It was to be determined at which share of Zr replaced by Hf the entropy at 298 K of ZrN (rock salt) comes to 21.0 J/(K·mol of atoms) within 0.2 J/(K·mol of atoms). Calculations were performed with VASP 6.6.1 at the PBEsol level. No runs can be carried out except at 0, 25, 50, 75 and 100 %.

At 25 %, a value of 19.6 J/(K·mol of atoms) was obtained in the first run. With the value below the target and only one run available, a second point was required. At 50 %, 20.4 J/(K·mol of atoms) was obtained.

A straight line through the last two runs reaches the target at about 69 %. The nearest available setting, 75 %, was used next and gave 21.3 J/(K·mol of atoms). The search is ended without a suitable setting. For the neighbouring settings 50 % and 75 %, results on either side of 21.0 J/(K·mol of atoms) were obtained, and neither lies within the tolerance. The nearest result, 21.3 J/(K·mol of atoms), was given by 75 %. Linear interpolation between the two places the target at about 67 %.